# Identifying one of the crystals of two elements with a specified density

The task is to find which of 9 crystals of two elements has a density of 4.6 g/cm³, within 0.1 g/cm³. The density is calculated for one candidate at a time with PBE+D2 in ABINIT. The following table gives the known mean atomic mass of each candidate.

| candidate | mean atomic mass (u) |
|---|---|
| CdSe (wurtzite) | 96 |
| MgB2 (P6/mmm) | 15 |
| TiAs (zinc blende) | 61 |
| CrB2 (P6/mmm) | 25 |
| YB2 (P6/mmm) | 37 |
| ZrB2 (P6/mmm) | 38 |
| SnO2 (P4_2/mnm) | 50 |
| BN (P6_3/mmc) | 12 |
| TiB2 (P6/mmm) | 23 |

Earlier results for crystals of two elements show that those with a higher mean atomic mass mostly have a higher density. This trend guides the choice of candidates here.

First, YB2 was calculated, giving 5.1 g/cm³.

The result exceeds the target. The next candidate is therefore CrB2, whose mean atomic mass is lower at 25 u. Its result was 5.4 g/cm³.

The result for CrB2 moved away from the target, contrary to the rule of thumb. The mean atomic mass is evidently not the sole factor. The search continues. As the value is too high, the search moved to a lower mean atomic mass, choosing BN (12 u). The calculation gave 2.4 g/cm³.

Drawing a straight line through the previous two results pointed to a mean atomic mass of about 22 u. Among those left, TiB2 (23 u) was closest. Its result was 4.6 g/cm³.

The result matches the target of 4.6 g/cm³, so this is the crystal that was looked for. The search took four runs.